Using the unnamed code with r2SCAN+D3(BJ)-ATM, candidates from 9 crystals that contain nitrogen are calculated one by one until one has an electronic permittivity of 5.480 within 0.090. Before the calculations, each structure was relaxed with PBEsol. The band gap of each candidate is known from earlier calculations, as listed below.

| candidate | band gap (eV) |
|---|---|
| AlN (wurtzite) | 4.8 |
| Al2GaN3 (Cmc2_1) | 4.0 |
| MgSiN2 (Pna2_1) | 4.7 |
| Sc2InN3 (P2_1/m) | 1.6 |
| Ca2VN3 (C2/c) | 2.0 |
| GaN (wurtzite) | 2.3 |
| Si2GeN4 (Pm) | 4.2 |
| HfNF (half-Heusler) | 4.4 |
| HfSi4GeN8 (Pm) | 3.4 |

The choice is guided by earlier results for crystals that contain nitrogen: where the band gap is larger, the electronic permittivity is mostly lower.

1. With Si2GeN4 as the starting point, the result is 4.259.
2. Below target, so the search moves to a smaller band gap: HfSi4GeN8 at 3.4 eV gives 4.624.
3. Since the result falls short of the target, GaN follows, with a smaller band gap of 2.3 eV, and yields 5.425.

This crystal is the one sought, matching 5.480. The search ends after three runs.